A search over biaxial strain in the (0001) plane for a chosen in-plane stress of CdH2O2 (P-3m1)

Calculations with r2SCAN+D3(BJ) in VASP 6.6.1 were used to determine at which biaxial strain in the (0001) plane the in-plane stress of CdH2O2 (P-3m1) came to -0.8 GPa, within 0.2 GPa. Only the settings -1, -0.5, +0.5 and +1 % were available for the runs.

The first value obtained, at +0.5 %, was 0.8 GPa. Because more stretching needs more tensile stress, and the value obtained so far was too high, the appropriate next setting was -1 %. It gave -1.6 GPa.

A straight line through the last two runs reached the target at about -0.50 %. The nearest available setting was -0.5 %, which gave -0.8 GPa. This met the target within the tolerance, which concluded the search.